### Finding the biaxial strain in the (0001) plane that gives Sc2AlGaO6 (P-6m2) a desired volume per atom

We want to find the biaxial strain in the (0001) plane at which Sc2AlGaO6 (P-6m2) has a volume per atom of 10.84 Å³, to within 0.02 Å³, using PW91 calculations in VASP. Calculations are available only at the following settings: -3.6, -2.4, -1.2 and 0 %.

We begin at 0 % and obtain 10.98 Å³. With the result too high, we can rely on a simple physical fact: stretching a crystal usually gives it more volume. The setting that this suggests next is −2.4 %, and it gives 10.69 Å³.

The last two runs, joined by a straight line, suggest about −1.2 %. We therefore try −1.2 %, the nearest available setting, which gives 10.84 Å³. The result at −1.2 %, 10.84 Å³, is close enough to 10.84 Å³, so we stop here after three runs.